Among 10 crystals of the CsCl type that contain cobalt, a crystal with a formation energy of −0.399 eV/atom within 0.040 eV/atom is sought. The formation energy is calculated for one candidate at a time, with WC in GPAW 26.7.0. The table below lists the volume per atom of each candidate, taken from earlier calculations.

| candidate | volume per atom (Å³) |
|---|---|
| FeCo | 11.112 |
| CoAg | 13.755 |
| AlCo | 11.366 |
| CoGe | 12.103 |
| TiCo | 12.790 |
| CoSn | 15.044 |
| CoPt | 13.245 |
| GaCo | 11.681 |
| CoRu | 12.147 |
| CoPb | 17.121 |

The choice is guided by earlier results for crystals of the CsCl type that contain cobalt, in which a larger volume per atom mostly came with a higher formation energy.

The formation energy of CoPb, taken first, comes out as 0.549 eV/atom. With the result too high, TiCo is calculated next, as its volume per atom of 12.790 Å³ is smaller. The value obtained is −0.423 eV/atom. This result is close enough to −0.399 eV/atom, and the crystal is taken as the one sought. In total, two runs were made.